Tuning the strain normal to the plane of MnB2 (P6/mmm): a search over biaxial strain in the (0001) plane

Runs with AM05 in VASP 6.6.1 are used to determine the biaxial strain in the (0001) plane at which MnB2 (P6/mmm) has a strain normal to the plane of −1.11 %, within 0.30 %. Calculations are available only at -3, -1.5, +1.5 and +3 %.

Starting at −3 %, the result is 2.85 %. At this stage the result is too high. It is known that a crystal that is stretched in a plane usually gets thinner across it, so the search moved to +1.5 %, which gave −1.19 %. As this is within the tolerance around the target, the search ends.